Using LAK in VASP 6.6.1, we calculate the net spin moment per atom of 11 crystals of space group P4mm that contain nickel one by one until one comes within 0.030 μB of 0.329 μB. Before these calculations, all structures were relaxed with PBE. For each candidate, the density of states near the Fermi level is already known from earlier calculations:

| candidate | DOS within 0.2 eV of the Fermi level (states/eV per atom) |
|---|---|
| FeNiPtMo | 0.7 |
| MnGaNiAg | 0.5 |
| TiAlCoNi | 0.4 |
| MnAl4CoNi4 | 0.4 |
| MnCdNiAg | 0.5 |
| CrFeNiPt | 0.7 |
| FeNiPtW | 0.7 |
| MnInNiAg | 0.5 |
| MnAlNiAg | 0.6 |
| Fe2Ni3Ag3 | 0.8 |
| TaFeNiPt | 0.8 |

The choice is guided by a trend seen in earlier results for crystals of space group P4mm that contain nickel: the ones with a higher density of states near the Fermi level mostly have a larger net spin moment per atom.

1. Starting with MnInNiAg, we get 1.031 μB.
2. To bring the value down, we choose a crystal with a lower density of states near the Fermi level, namely TiAlCoNi (0.4 states/eV per atom). The result is 0.339 μB.

This is close enough to the target of 0.329 μB, so the search ends with this crystal after two runs.